Setting pressure to reach a chosen mean nearest-neighbour distance in Mg3BiAs2P (P-6m2)

This brief records a search for the pressure that brings the mean nearest-neighbour distance of Mg3BiAs2P (P-6m2) to 2.559 Å, to within 0.001 Å, using PBEsol as implemented in VASP. Results can be obtained at 0, 0.5, 1, 1.5 and 2 GPa. Intermediate or additional settings are not available.

Starting at 1.5 GPa, the value obtained is 2.555 Å. At this stage the result is too low. It is known that pressure usually brings the atoms closer together. The search therefore moves to 0.5 GPa, where the value is 2.567 Å.

A straight line through the last two runs reaches the target at about 1.17 GPa. The nearest available setting, 1 GPa, gives 2.561 Å. Between 1 GPa and 1.5 GPa, two neighbouring settings, the result passes through the target of 2.559 Å. Neither setting, however, gives a value within the tolerance, so the search finds no match. The nearest value is 2.561 Å, obtained with 1 GPa. Interpolating linearly gives an estimate of about 1.17 GPa for the target.